The thickness of a film with (111) faces at which Co (fcc) attains a given net spin moment per atom

The task is to find the thickness of a film with (111) faces that brings the net spin moment per atom of Co (fcc) to 1.624 μB, within 0.002 μB, with PBEsol calculations in SIESTA. Runs could be performed at 6, 10, 14 and 18 Å and at no other settings.

The first run, at 6 Å, gives 1.712 μB.

The value from the first run, made at an extreme setting, exceeds the target. With the search thus confined to one side, 10 Å follows and gives 1.639 μB.

The last step went the right way but not far enough, so the next run is at 18 Å. It gives 1.618 μB.

The results at 10 Å and 18 Å bracket the target. A run at 14 Å, between the two, gives 1.623 μB.

With this value inside the tolerance, no further runs are needed.